Which pressure gives GaN (P6_3/mmc) a change in volume per atom of -8.341 %? A result within 0.400 % counts as a hit. Runs are made with rVV10 in VASP. Settings in between cannot be run. The allowed settings are 1.5, 3, 4.5 and 6 GPa.

At 6 GPa, the first run gives -13.003 %.

The first run sits at one end of the available settings. Its value is too low. Settings on one side remain to be tried. Next comes 3 GPa, with a result of -8.187 %.

This result matches -8.341 % within the tolerance. So the search is complete.

To hit exactly -8.341 %, the setting would be about 3.10 GPa. This follows from interpolation between the runs.